The aim was to find, among 12 crystals of space group Pm-3n, a crystal whose density is 10.249 g/cm³ to within 0.200 g/cm³. Each candidate was calculated separately using r2SCAN+SOC in the unnamed code.

The mean atomic mass of each candidate is already known and is listed below.

| candidate | mean atomic mass (u) |
|---|---|
| V3Au | 87.45 |
| Ga3Au | 101.53 |
| Ti3Cu | 51.79 |
| RhMo3 | 97.69 |
| IrMo3 | 120.02 |
| Nb3Rh | 95.41 |
| Cr3Rh | 64.72 |
| Tl3Au | 202.53 |
| In3Au | 135.36 |
| AuHg3 | 199.69 |
| Ti3Ir | 83.96 |
| Zr3Au | 117.66 |

Earlier results for crystals of space group Pm-3n show that those with a higher mean atomic mass mostly also have a higher density, and this is used to guide the choice of candidates.

The first candidate is Cr3Rh, with a calculated density of 8.874 g/cm³. Since the result is below the target, I chose a crystal with a higher mean atomic mass, namely V3Au (87.45 u), which gave 10.280 g/cm³. The result agrees with 10.249 g/cm³, which identifies this crystal as the one sought.